Our question is this: which share of As replaced by P brings the mean nearest-neighbour distance of AlAs (wurtzite) to 2.38 Å, to within 0.01 Å? To find out, we run calculations with PET-OMat-S in UPET. We can only run the calculations at the following settings: 0, 25, 50, 75 and 100 %. Values in between are not available.

We start at 0 % and get 2.48 Å. Here is what we know so far: the first run used the end of the range, and its value is too high. The remaining settings all lie on one side of it. Trying 50 % next, we get 2.41 Å.

A linear estimate based on the last two runs points to about 71 %. At 75 %, the nearest available setting, the result is 2.40 Å. The value moved towards the target but did not reach it, so we continue to 100 % and get 2.38 Å. We have hit the target of 2.38 Å closely enough, so no more runs are needed. In total the search took four runs.